Among 12 point defects in crystals that contain tungsten, we look for a change in volume per atom of -3.1 %. Anything within 0.1 % will do. The change in volume per atom comes from PBE+D3(BJ) calculations in VASP 6.6.1, done for one candidate after another.

Before we start, here is the distance to the site's neighbours of each candidate, taken from earlier calculations.

```json
[
  {"candidate": "WS2", "crystal structure": "P6_3/mmc", "defect": "Nb-doped, cell of 24 atoms", "mean distance to neighbours (Å)": 2.435},
  {"candidate": "WMo2Se6", "crystal structure": "Cm", "defect": "S-doped, cell of 27 atoms", "mean distance to neighbours (Å)": 2.408},
  {"candidate": "NbW3Se4S4", "crystal structure": "P3m1", "defect": "25% P", "mean distance to neighbours (Å)": 2.450},
  {"candidate": "WSnSe2S2", "crystal structure": "P3m1", "defect": "V-doped, cell of 24 atoms", "mean distance to neighbours (Å)": 2.480},
  {"candidate": "HfWTe2S2", "crystal structure": "P-6m2", "defect": "Cl-doped, cell of 24 atoms", "mean distance to neighbours (Å)": 3.308},
  {"candidate": "WMo3Se4S4", "crystal structure": "P3m1", "defect": "Sb-doped, cell of 36 atoms", "mean distance to neighbours (Å)": 2.711},
  {"candidate": "TaWSeS3", "crystal structure": "P3m1", "defect": "V-doped, cell of 24 atoms", "mean distance to neighbours (Å)": 2.390},
  {"candidate": "WMoSe3S", "crystal structure": "P3m1", "defect": "25% Nb", "mean distance to neighbours (Å)": 2.565},
  {"candidate": "ReWMo2S8", "crystal structure": "Imm2", "defect": "12.5% N", "mean distance to neighbours (Å)": 2.048},
  {"candidate": "W2SeS3", "crystal structure": "Pmm2", "defect": "Re-doped, cell of 24 atoms", "mean distance to neighbours (Å)": 2.400},
  {"candidate": "VW3Se4S4", "crystal structure": "P-6m2", "defect": "8.33% I", "mean distance to neighbours (Å)": 2.748},
  {"candidate": "W3MoTe4Se4", "crystal structure": "Pmm2", "defect": "Bi-doped, cell of 24 atoms", "mean distance to neighbours (Å)": 2.871}
]
```

For point defects in crystals that contain tungsten, past results show a trend. When the distance to the site's neighbours is larger, the change in volume per atom is mostly larger as well. We let this guide the search.

First up: Cl-doped HfWTe2S2. We get a change in volume per atom of 0.2 %.

Above the target, so the next candidate should have a smaller distance to the site's neighbours. V-doped WSnSe2S2, at 2.480 Å, gives -1.4 %.

Since the value exceeds the target, the next candidate should have a smaller distance to the site's neighbours. This is ReWMo2S8 with 12.5% N, at 2.048 Å, which yields -3.1 %.

This crystal meets the target, -3.1 %, and we stop after three runs.